The aim is to find, among 16 crystals that contain magnesium, one with a band gap of 7.1 eV, within 0.2 eV. Candidates are calculated one by one with WC in GPAW 26.7.0. Structures had been relaxed with r2SCAN before these calculations. Each candidate's mean atomic mass, known beforehand, is given below.

\begin{tabular}{lrr}
\hline
candidate & structure & mean atomic mass (u) \\
\hline
NaLiMg2F6 & Amm2 & 19.25 \\
SrMg2As2 & P-3m1 & 57.21 \\
MgHfO3 & P4mm & 50.16 \\
MgW2O6 & P-31m & 54.22 \\
MgHg2S3 & P3m1 & 86.94 \\
Mg2CdBi2 & P-3m1 & 115.80 \\
Mg2Co3Pt3C2 & P-4m2 & 83.47 \\
Mg3ZnO4 & P4/mmm & 25.29 \\
Mg5PbSe3S3 & Cm & 55.15 \\
Mg6TeSe3S2 & P3m1 & 47.87 \\
Ba2MgB2O6 & R-3m & 37.87 \\
MgIn4CdS8 & F-43m & 60.89 \\
MgCdPb2O4 & P4mm & 76.89 \\
Mg5CdTe6 & Cm & 83.29 \\
Mg2ZnCdTeSO2 & Pm & 52.26 \\
MgNi4S6 & R-3 & 41.04 \\
\hline
\end{tabular}

Earlier results for crystals that contain magnesium suggest that a higher mean atomic mass usually comes with a smaller band gap. The search uses this.

For Mg5PbSe3S3, the first candidate, the band gap comes out as 2.0 eV. The last result is too low. A lower mean atomic mass points to Mg3ZnO4 (25.29 u), which gives 2.6 eV. The result falls short of the target, so a crystal with a lower mean atomic mass follows. NaLiMg2F6, with 19.25 u, gives 7.1 eV. The result lies within the tolerance, so this is the crystal being sought.